We searched 13 crystals of space group P3m1 that contain carbon for one with a transverse speed of sound of 1.6 km/s, within 0.1 km/s, computing the transverse speed of sound of each candidate in turn with GFN1-xTB in tblite 0.8.0.

Below, each candidate is shown with its known mean atomic mass.

| candidate | mean atomic mass (u) |
|---|---|
| Ge5Sn2C | 76.57 |
| TiSi3C4 | 22.52 |
| Si7SnC8 | 25.71 |
| Si5SnC6 | 27.60 |
| TaSi5C6 | 32.79 |
| Si3Ge3SnC | 54.11 |
| Si4SnC5 | 29.11 |
| Ge5PbC6 | 53.53 |
| Si9Ge2PbC12 | 31.22 |
| Si3Ge3PbC | 65.17 |
| Si3Ge2PbC2 | 57.59 |
| TaSi3Ge2C2 | 54.31 |
| Si9GePb2C12 | 36.83 |

The choice is guided by earlier results for crystals of space group P3m1 that contain carbon, in which a higher mean atomic mass mostly came with a lower transverse speed of sound.

1. A first calculation for TaSi3Ge2C2 yields a transverse speed of sound of 2.2 km/s.
2. The result exceeds the target, so the next choice was Si3Ge3PbC, with its higher mean atomic mass of 65.17 u. It gives 2.7 km/s.
3. Against the rule of thumb, Si3Ge3PbC took the value further from the target, which shows that the mean atomic mass alone does not decide the outcome. The search went on. Since the result is too high, we chose Ge5Sn2C, whose mean atomic mass is higher at 76.57 u, and obtained 1.6 km/s.

This is within the tolerance, so the crystal sought has been found after three runs.